Among 11 crystals of space group P-62m, we seek one with an effective electron mass of 0.70 mₑ within 0.08 mₑ. The calculations use PBEsol as implemented in VASP, one candidate at a time. Previous calculations provide the band gap for all candidates. The table below collects them.

| candidate | band gap (eV) |
|---|---|
| CsKS2 | 1.54 |
| Ba2H3NO6 | 2.56 |
| K5LiSe3 | 1.41 |
| K5AgS3 | 1.14 |
| Sr2H3NO6 | 2.73 |
| KS | 1.42 |
| K5NaSe3 | 1.16 |
| Ca2PH3O6 | 1.29 |
| K5AgTe3 | 1.18 |
| CsS | 1.50 |
| Cs5AgTe3 | 1.02 |

Among crystals of space group P-62m, those with a larger band gap mostly have a larger effective electron mass, according to earlier results. The search uses this trend.

1. Our first candidate, K5AgTe3, yields 0.24 mₑ.
2. The result is too low. We therefore pick a crystal with a larger band gap: KS, at 1.42 eV. It gives 0.48 mₑ.
3. Fitting a straight line to the last two results gives a band gap of about 1.64 eV. Of the candidates left, CsKS2 lies closest with 1.54 eV. The calculation returns 0.53 mₑ.
4. The value lies below the target, so we move to a larger band gap. Ba2H3NO6 has 2.56 eV and gives 3.35 mₑ.

The search ends without a match. The results so far and the search rule place the wanted crystal at a band gap between 1.54 eV and 2.56 eV. No untried candidate has a band gap in that range. The closest result was that of CsKS2, at 0.53 mₑ.